Goal: among 8 films with (10-10) faces that contain oxygen, find one with an ionisation energy of 4.92 eV, within 0.05 eV. Ionisation energy is calculated one candidate at a time with HSE06 in VASP. Structures were relaxed beforehand with PBEsol. For each candidate, band gap is already known from earlier calculations:

```json
[
  {"candidate": "GaInO3(10-10)", "crystal structure": "P6_3/mmc", "film": "11.5 Å", "band gap (eV)": 2.5},
  {"candidate": "Sc2GaInO6(10-10)", "crystal structure": "P-3m1", "film": "5.8 Å", "band gap (eV)": 2.8},
  {"candidate": "Zn3Se2O(10-10)", "crystal structure": "–", "film": "10 Å, O at the surface", "band gap (eV)": 2.2},
  {"candidate": "Mg2ZnO3(10-10)", "crystal structure": "P-3m1", "film": "10.4 Å", "band gap (eV)": 1.2},
  {"candidate": "ZnO(10-10)", "crystal structure": "wurtzite", "film": "11.2 Å", "band gap (eV)": 2.5},
  {"candidate": "SiO2(10-10)", "crystal structure": "P3_121", "film": "10.0 Å", "band gap (eV)": 5.6},
  {"candidate": "AlInO3(10-10)", "crystal structure": "P6_3/mmc", "film": "11.3 Å", "band gap (eV)": 2.8},
  {"candidate": "ScGaO3(10-10)", "crystal structure": "P6_3/mmc", "film": "11.4 Å", "band gap (eV)": 2.6}
]
```

Earlier results on films with (10-10) faces that contain oxygen show a trend: where band gap is larger, ionisation energy is mostly higher. Candidates are chosen with this in mind. Starting with ZnO(10-10), the ionisation energy comes out as 6.92 eV. Result too high. Next candidate Mg2ZnO3(10-10), band gap 1.2 eV, smaller than before. Result 4.90 eV. Target met. This crystal ends the search after two runs.